Crystals of the CsCl type: screening for a target volume per atom

Which of 11 crystals of the CsCl type has a volume per atom of 29.13 Å³, within 0.80 Å³? We calculate the volume per atom one candidate at a time with LDA in the unnamed plane-wave code. We already know the mean atomic mass of all candidates, as the following table shows.

| candidate | mean atomic mass (u) |
|---|---|
| RbAu | 141 |
| NaAl | 25 |
| SrTl | 146 |
| AlCo | 43 |
| IrB | 102 |
| BiSb | 165 |
| BaTe | 132 |
| ScIr | 119 |
| AlCu | 45 |
| NaH | 12 |
| CuPd | 85 |

The search relies on earlier results for crystals of the CsCl type, in which a higher mean atomic mass mostly comes with a larger volume per atom.

We start with CuPd, which gives 12.58 Å³.

We are below the target and move to a higher mean atomic mass: SrTl, at 146 u, yields 30.94 Å³.

A linear estimate from the last two results suggests a mean atomic mass of roughly 140 u. The closest remaining candidate is RbAu, with 141 u, whose calculation yielded 29.68 Å³.

This crystal is the one the search looks for, so it ends here.